Here we search for the strain along [111] under uniaxial stress that brings the density of AlRu (CsCl type) to 8.32 g/cm³ within 0.01 g/cm³, using LDA in SIESTA 5.4.2. Only -3, -2, -1 and 0 % can be chosen as settings for a run.

We begin with 0 %, which gives 8.23 g/cm³. At this point the value is too low. Recall that stretching a crystal usually lowers its density. Following this, we move to -1 %, which gives 8.27 g/cm³. The linear estimate from the two latest results is about -2.3 %. The closest setting to that is -2 %, which gives 8.32 g/cm³. With this, we are within the tolerance of the target, and no further runs are needed.